# Identification of a crystal with a given defect formation energy among carbon vacancies

This section searches 14 carbon vacancies for a defect formation energy of 2.772 eV within 0.090 eV, calculating one candidate at a time with PET-OMAD-S in UPET. The maximum shift of a host atom of each candidate is known from earlier calculations and is listed in the following table.

| candidate | crystal structure | defect | max. shift of a host atom (Å) |
|---|---|---|---|
| TiMoC | P3m1 | C vacancy, cell of 26 atoms | 0.100 |
| YC6 | P6_3/mmc | C vacancy, cell of 41 atoms | 1.011 |
| Al8BC5 | R-3m | C vacancy (site 3 of 3), cell of 41 atoms | 0.117 |
| TiTaNbC3 | I4mm | C vacancy (next to 1 Nb, 4 Ta and 1 Ti), cell of 29 atoms | 0.085 |
| Ti4CN3 | Cmmm | C vacancy, cell of 31 atoms | 0.108 |
| Zr2HfCN2 | P3m1 | C vacancy, cell of 23 atoms | 0.065 |
| TiNbC2 | R-3m | C vacancy, cell of 27 atoms | 0.102 |
| MoC | WC type | C vacancy, cell of 35 atoms | 0.031 |
| Zr2Hf2MoC5 | R-3m | C vacancy (next to 3 Hf and 3 Mo), cell of 29 atoms | 0.189 |
| NbSiC2 | P6_3mc | C vacancy (next to 3 Nb and 1 Si), cell of 31 atoms | 0.132 |
| V2AlC | P6_3/mmc | C vacancy, cell of 31 atoms | 0.019 |
| Hf2CN | R-3m | C vacancy, cell of 31 atoms | 0.065 |
| Si4GeC5 | P3m1 | C vacancy (site 1 of 5), cell of 39 atoms | 0.074 |
| TiTaC | Imma | C vacancy (next to 2 Ta and 4 Ti), cell of 23 atoms | 0.046 |

The selection relies on a trend found earlier for carbon vacancies: a larger maximum shift of a host atom mostly accompanies a lower defect formation energy. Starting with the C vacancy in Hf2CN, one obtains 2.071 eV. This is too low, so a crystal with a smaller maximum shift of a host atom is taken next: the C vacancy in V2AlC, with a maximum shift of a host atom of 0.019 Å. It gives 2.866 eV. Too high a result calls for a larger maximum shift of a host atom. The candidate the C vacancy in TiTaC, at 0.046 Å, gives 2.809 eV. Since this crystal matches the target of 2.772 eV, the search concludes with it.